**Screening films that contain gallium for a given electron affinity**

This search runs through 11 films that contain gallium one at a time, calculating the electron affinity with PBEsol in Quantum ESPRESSO 7.5, until one gives 4.81 eV within 0.08 eV.

The table lists the band gap of every candidate, taken from earlier calculations.

| candidate | crystal structure | film | band gap (eV) |
|---|---|---|---|
| Sc2Ga5In3N10(11-20) | – | 8 Å, Sc at the surface | 1.398 |
| Ga3SbAs2(010) | Cc | 3.6 Å | 1.498 |
| ScAl2Ga3N6(10-10) | P31m | 9.7 Å | 2.286 |
| AlGaInAs3(010) | Cm | 6.2 Å | 0.294 |
| GaIn2As2P(010) | Cm | 6.2 Å | 0.386 |
| AlGaBP3(010) | Imm2 | 3.6 Å | 1.220 |
| Y2Al3Ga5N10(11-20) | – | 8 Å, Y at the surface | 1.747 |
| GaAgO2(11-20) | P3m1 | 9.4 Å | 0.291 |
| Al2GaIn2P5(010) | Cm | 6.0 Å | 0.531 |
| AlGaPN(010) | Cm | 8.7 Å | 0.814 |
| GaCuS2(11-20) | P3m1 | 7.5 Å | 1.032 |

For films that contain gallium, earlier results link a larger band gap to a smaller electron affinity in most cases. Candidates are chosen with this in mind.

First, GaIn2As2P(010) is calculated. Result: 4.67 eV.

Below target, so the next candidate is AlGaInAs3(010), with a smaller band gap of 0.294 eV. It gives 4.81 eV.

The crystal meets the criterion, so no further candidate is needed. Total: two runs.